## Which thickness of a film with (10-10) faces brings MgTe (NiAs type) to the target band gap?

Using PBE in VASP, we look for the thickness of a film with (10-10) faces at which MgTe (NiAs type) has a band gap of 1.37 eV, give or take 0.02 eV. The settings we can compute are limited to 7.3, 11, 14.7 and 18.3 Å.

To begin with, we calculate at 14.7 Å and get 1.25 eV. This is below the target, and one point is not enough to show which way to move. A second run at 18.3 Å gives 1.13 eV. The last step went the wrong way, so we go to the other side, to 11 Å. That gives 1.38 eV. That falls within the tolerance, which finishes the search after three runs.